Finding the biaxial strain in the (0001) plane that gives Sb (R-3m) a chosen mean nearest-neighbour distance

Target: a mean nearest-neighbour distance of 2.96 Å ± 0.01 Å for Sb (R-3m). Setting varied: biaxial strain in the (0001) plane. Method: PBEsol, run in VASP. The accessible settings are limited to -1, 0, +1 and +2 %.

The first run, at 0 %, gives 2.93 Å. +2 % is chosen next, because the value is too low and stretching a crystal usually moves its atoms apart. It gives 2.96 Å. The result is close enough to 2.96 Å, and the search is complete after two runs.